For MgGa4CdO8 (F-43m), I'm looking for the share of Ga replaced by Al that gives a lattice parameter a of 8.54 Å ± 0.01 Å, using MACE-MPA-0+D3(BJ) in MACE. For this check, the available settings are 0, 25, 50, 75 and 100 %, so the answer has to come from one of those.

Run 1 at 75 % comes out at 8.34 Å. The value is below the target, but one run says nothing about the slope. A second run at 50 % gives 8.41 Å. A straight line through the last two runs reaches the target at about 4 %. The nearest available setting is 0 %, which gives 8.54 Å. This one is inside the tolerance, and the search ends with three runs.